To find the pressure for which the minimum direct gap of Ge3SnSe3S (Pm) is 0.72 eV (within 0.01 eV), I ran a series of LDA calculations in GPAW 26.7.0. Prior to these calculations, the crystal structures were relaxed with rev-vdW-DF2. Only 0, 1, 2 and 4 GPa can be used as settings.

Starting at 0 GPa, I obtain 0.81 eV. First run: an extreme setting, and the value is too high. There is nothing further out in that direction, so the search moves the other way. 1 GPa gives 0.77 eV. A linear estimate from the last two points gives about 2.2 GPa, so I chose the nearest available setting, 2 GPa. This yields 0.72 eV. This is within the tolerance of the target, so I stopped the search here.

All runs discussed above are listed in the table that follows, from first to last.

| pressure (GPa) | minimum direct gap (eV) |
|---|---|
| 0 | 0.81 |
| 1 | 0.77 |
| 2 | 0.72 |